Which of 10 films with (100) faces has a density of states near the Fermi level of 0.653 states/eV per atom, within 0.020 states/eV per atom? The density of states near the Fermi level is calculated for one candidate at a time. The calculations use r2SCAN in the unnamed plane-wave code.

Each candidate's mean nearest-neighbour distance comes from an earlier calculation. The table gathers these values.

```
candidate          crystal structure                     film  mean nearest-neighbour distance (Å)
ThPd2Si2(100)                 I4/mmm                    6.3 Å                                2.554
TaWN2(100)                      Imm2                    5.8 Å                                2.090
Zr3FeCo2B3C3(100)                  –  10 Å, Fe at the surface                                1.814
VMoC(100)                      I-4m2                    4.2 Å                                2.064
Ta8Pd(100)                    I4/mmm                   19.3 Å                                2.800
NiPtGe(100)                     Pmmn                    9.8 Å                                2.354
PtRu3(100)                      Imm2                    8.1 Å                                2.576
AgIrSi2(100)                  Pmn2_1                    7.1 Å                                2.388
NbW8(100)                     I4/mmm                    9.5 Å                                2.651
LaTiO3(100)                     Pnma                    5.6 Å                                2.007
```

The choice is guided by earlier results. In films with (100) faces, the mean nearest-neighbour distance and the density of states near the Fermi level mostly rise together. A larger mean nearest-neighbour distance points to a higher density of states near the Fermi level.

1. Start with Zr3FeCo2B3C3(100). The calculation gives 0.401 states/eV per atom.
2. That is too low. So the next crystal should have a larger mean nearest-neighbour distance. The choice is VMoC(100), with a mean nearest-neighbour distance of 2.064 Å. It gives 0.666 states/eV per atom.

This is the crystal we were looking for.